HfTiSe2S2 (single layer): biaxial strain in its plane needed for a given mean nearest-neighbour distance

The biaxial strain in its plane is sought at which the mean nearest-neighbour distance of HfTiSe2S2 (single layer) comes to 2.5028 Å, to within 0.0007 Å. Runs use PBEsol with VASP. The answer is limited to the computed settings, which are 0, +0.5, +1 and +2 %.

Starting at 0 %, the run gives 2.4878 Å.

The current result is too low, and stretching a crystal usually moves its atoms apart. The search therefore moves to +1 %. This gives 2.4952 Å.

Drawing a straight line through the last two runs puts the target near +2.03 %. The closest available setting is +2 %, which gives 2.5027 Å.

The result lies within the tolerance, and the search stops here.